Problem: which of 11 crystals of three elements has a Young's modulus of 81.3 GPa, to within 10.0 GPa? We calculate the Young's modulus with MACE-MPA-0 in MACE, one candidate at a time.

The table below lists the volume per atom for each candidate, taken from earlier calculations.

| candidate | volume per atom (Å³) |
|---|---|
| La3GaN4 (Pm-3m) | 17.16 |
| V4CN3 (Cmmm) | 8.70 |
| HfNiSi2 (P4/mmm) | 14.09 |
| NiPtRu2 (C2/m) | 13.68 |
| Sc5AlN6 (C2/m) | 11.04 |
| CoNiRu (P2_1/m) | 12.09 |
| CdCoSe2 (Cm) | 24.37 |
| ZnFe2Se4 (spinel) | 19.15 |
| BaSrSb (Imm2) | 40.68 |
| Al2CoB6 (R-3m) | 8.11 |
| RbInS2 (I4/mcm) | 28.91 |

Previous results for crystals of three elements indicate that the Young's modulus is mostly lower when the volume per atom is larger. That helps us choose among the candidates.

For CdCoSe2, the first crystal we calculate, the Young's modulus is 26.3 GPa.

As the value falls short of the target, the next candidate is chosen with a smaller volume per atom. This is ZnFe2Se4 (19.15 Å³), which yields 77.6 GPa.

So this is the crystal we were looking for.